Among 12 crystals that contain sulfur, the aim was to find one with a minimum direct gap of 1.758 eV within 0.050 eV. The minimum direct gap was calculated for one candidate at a time with PBE in GPAW. The geometries used here were taken from earlier relaxations with PBEsol.

For all candidates, the mean atomic mass had been determined previously. The values are listed below.

```
candidate	mean atomic mass (u)
SnS (wurtzite)	75.4
GePb2Te2S (P3m1)	129.0
InTlS2 (R-3m)	95.8
CaZr2PbS6 (Pmm2)	62.2
NbTl3Se2S2 (Fmm2)	116.0
Li2AlInS4 (I-4)	35.5
Mg3TeSeS (P3m1)	51.9
Zn4TeSeS2 (Pmm2)	66.5
Ag2BiSbS4 (C2/m)	84.3
Zn2TeS (P-4m2)	72.6
GaAgSeS (Cc)	72.2
Sc2GaInS6 (Cm)	46.7
```

Earlier results for crystals that contain sulfur showed that those with a higher mean atomic mass mostly had a smaller minimum direct gap. This guided the choice of candidates.

The search began with GaAgSeS, which gave 0.688 eV. Since the value fell short of the target, the next candidate had a lower mean atomic mass. This was Li2AlInS4 (35.5 u), which gave 2.992 eV. The straight line through the previous two results reached the target at a mean atomic mass of about 55.2 u. Among those left, Mg3TeSeS was nearest, at 51.9 u, and its result was 1.493 eV. Fitting a straight line to the last two points gave a mean atomic mass of roughly 49.0 u for the target. The candidate nearest to this, Sc2GaInS6 (46.7 u), gave 1.743 eV. This crystal met the requirement, and the search ended after four runs.